Tuning the density of Mo4TeSe6S (Pm) by strain along [010] under uniaxial stress

This memo reports a search for the strain along [010] under uniaxial stress at which Mo4TeSe6S (Pm) has a density of 6.857 g/cm³, to within 0.006 g/cm³. All runs use SevenNet-l3i5+D3(BJ) in SevenNet. Runs are available only at 0, +1.5, +3 and +4.5 %.

A first calculation at 0 % returns 6.971 g/cm³. So far the value is too high, and stretching a crystal usually lowers its density. On that basis +1.5 % is next. Outcome: 6.929 g/cm³. The next setting comes from a straight line through the last two runs, which hits the target at roughly +4.1 %. Nearest available is +4.5 %, with 6.858 g/cm³. The result meets the target (6.857 g/cm³) within tolerance. Search complete.